### Screening crystals of three elements by volume per atom

Which of 11 crystals of three elements has a volume per atom of 13.68 Å³, within 0.40 Å³? You calculate the volume per atom for one candidate at a time with SevenNet-l3i5 in SevenNet 0.13.0. Here is the known mean atomic mass of each candidate.

<table>
<tr><th>candidate</th><th>structure</th><th>mean atomic mass (u)</th></tr>
<tr><td>TiMn2B6</td><td>R-3m</td><td>24.73</td></tr>
<tr><td>Ga4AgPt</td><td>P4/mmm</td><td>96.97</td></tr>
<tr><td>YAlO3</td><td>Imma</td><td>32.78</td></tr>
<tr><td>Zr2HfO6</td><td>I4/mmm</td><td>50.77</td></tr>
<tr><td>Zn2CdO3</td><td>Imm2</td><td>48.53</td></tr>
<tr><td>Sc3AlN4</td><td>C2/m</td><td>27.23</td></tr>
<tr><td>V6FeAu</td><td>Pm-3</td><td>69.81</td></tr>
<tr><td>Ti2TaAl3</td><td>P4/mmm</td><td>59.60</td></tr>
<tr><td>Ta2OsMo</td><td>Heusler</td><td>162.02</td></tr>
<tr><td>MgIrP2</td><td>R3m</td><td>69.62</td></tr>
<tr><td>LaOs3Si2</td><td>P6/mmm</td><td>127.63</td></tr>
</table>

Earlier results for crystals of three elements show that a higher mean atomic mass mostly goes with a larger volume per atom. We use this to choose the next candidate.

The search begins with TiMn2B6. The calculation yields a volume per atom of 7.81 Å³.

Too low, so you choose Ga4AgPt, whose mean atomic mass is higher at 96.97 u. The calculation gives 19.68 Å³.

A straight line through the two latest results reaches the target at a mean atomic mass of about 60.45 u. The best match left is Ti2TaAl3 (59.60 u), and it yields 16.54 Å³.

Joining the last two results by a straight line, you expect the target at a mean atomic mass of about 25.56 u. You pick Sc3AlN4, at 27.23 u, and get 10.86 Å³.

The last two points suggest, on a straight line, a mean atomic mass of roughly 43.30 u. Among the remaining crystals Zn2CdO3 is closest, at 48.53 u. Its result is 13.78 Å³.

That matches the target of 13.68 Å³, and the search ends after five runs.